# Target effective hole mass: a search over crystals of three elements

Which of 15 crystals of three elements has an effective hole mass of 1.886 mₑ, within 0.080 mₑ? We compute the effective hole mass one candidate at a time with r2SCAN in VASP. Prior to these runs, each structure was relaxed with PBEsol.

Below are the band gaps of the candidates, as found in earlier calculations.

| candidate | band gap (eV) |
|---|---|
| GaInP2 (R3m) | 1.12 |
| NaNbSe2 (P6_3/mmc) | 0.71 |
| GaInO3 (R3c) | 2.38 |
| Zn4TeSe3 (P3m1) | 1.12 |
| Ca4SO3 (Pm-3m) | 3.36 |
| Hf3SiO8 (C2/m) | 3.37 |
| ScNbO4 (P-4m2) | 2.24 |
| Ca2ZnN2 (I4/mmm) | 0.96 |
| ZrHf3O8 (P2/m) | 4.33 |
| Al4GaAs5 (I-4) | 1.81 |
| Al2CdS4 (spinel) | 3.02 |
| AlGa4P5 (R3m) | 1.85 |
| WSb2O6 (Aea2) | 1.22 |
| LaScO3 (Pnma) | 4.57 |
| MgCr2O4 (spinel) | 2.09 |

Following earlier results for crystals of three elements, in which a larger band gap mostly came with a larger effective hole mass, the choice is made accordingly.

The search begins with Ca2ZnN2, at 0.796 mₑ. Below the target, hence GaInO3 next, whose band gap of 2.38 eV is larger. Result: 1.545 mₑ. A linear estimate from the last two results points to a band gap near 3.03 eV, so we take Al2CdS4 (3.02 eV), the nearest remaining, and get 0.677 mₑ. Al2CdS4 took the value further from the target despite its band gap, so the rule of thumb has limits here. We continue. Since the value is too low, we pick ZrHf3O8 with its larger band gap (4.33 eV) and obtain 1.892 mₑ. This lies close enough to the target of 1.886 mₑ, which makes this crystal the answer.